The aim is to find, among 11 crystals that contain cadmium, a crystal whose formation energy is -2.618 eV/atom to within 0.090 eV/atom. Candidates are calculated one after another using PBEsol in VASP 6.6.1.

Earlier calculations provide the mean nearest-neighbour distance for every candidate, as given in the following table.

| candidate | structure | mean nearest-neighbour distance (Å) |
|---|---|---|
| CdCuW2O8 | P2 | 1.8938 |
| MgCd5 | P-62m | 3.0027 |
| MgCd2CoO4 | Cm | 2.0206 |
| HfCdO3 | I4/mcm | 2.1184 |
| Mg3Be3Cd2S8 | Cmm2 | 2.2750 |
| Be3CdSeS3 | Amm2 | 2.1991 |
| CdAl2O4 | spinel | 1.9676 |
| ZnCdW2Se8 | P2 | 2.5015 |
| CdTe | P3_121 | 2.8356 |
| Cd2SnSe2S | I4mm | 2.7191 |
| HfCdO3 | R32 | 2.1029 |

Among crystals that contain cadmium, a larger mean nearest-neighbour distance has in earlier results mostly gone together with a higher formation energy. The search makes use of this tendency. The first result, for Be3CdSeS3, is -0.767 eV/atom. The last value being too high, CdAl2O4 follows, with a smaller mean nearest-neighbour distance of 1.9676 Å. It returns -2.541 eV/atom. This candidate satisfies the target within the tolerance, which completes the search after two runs.